# Selecting a crystal from crystals that contain chromium by its volume per atom

The target is a volume per atom of 11.5 Å³, within 0.4 Å³, and the candidates are 14 crystals that contain chromium. Calculations with PBE in VASP 6.6.1 are run for one candidate after another. The candidates are listed below together with their mean atomic mass, which does not need to be calculated.

```
candidate	structure	mean atomic mass (u)
Cr2CoPb	Heusler	92.5
TiCrN2	P3m1	32.0
TbCrFe9Mo2	Imm2	69.6
Tm2CrPtGe2	Pmmn	121.7
Cr6Co6C	Fd-3m	52.1
Tb2Cr3Ru	Ama2	95.8
LaCr4C4	P4_2/n	43.9
Cr2CN	P-6m2	32.5
SmCr4Al8	I4/mmm	44.2
CrB	Cmcm	31.4
Tm4CrSi	P4/mcc	126.0
Mg3CrAu10Hg2	Pmm2	156.0
Nb2Cr4Ge5	Ibam	68.8
Cr6CoCu	P-6m2	54.3
```

Previous results for crystals that contain chromium point to a common trend, in which candidates with a higher mean atomic mass mostly have a larger volume per atom. This trend is used to pick the next candidate.

The first crystal to be calculated is Mg3CrAu10Hg2, and the result is 18.2 Å³. The last result exceeds the target, so Tb2Cr3Ru is calculated next, with a lower mean atomic mass of 95.8 u. It gives 17.8 Å³. Because the value is too high, the search turns to LaCr4C4, which has a lower mean atomic mass (43.9 u). The calculation gives 10.8 Å³. The last two results, joined by a straight line, meet the target at a mean atomic mass of about 49.1 u. Of the remaining crystals, Cr6Co6C (52.1 u) is closest. It gives 10.6 Å³. The calculation for Cr6Co6C did not follow the rule of thumb and moved away from the target. This means the mean atomic mass does not account for everything, and further candidates are tried. Because the value is too low, the search turns to Cr6CoCu, which has a higher mean atomic mass (54.3 u). The calculation gives 11.6 Å³. The search is complete after five runs, because this crystal matches the target within the tolerance.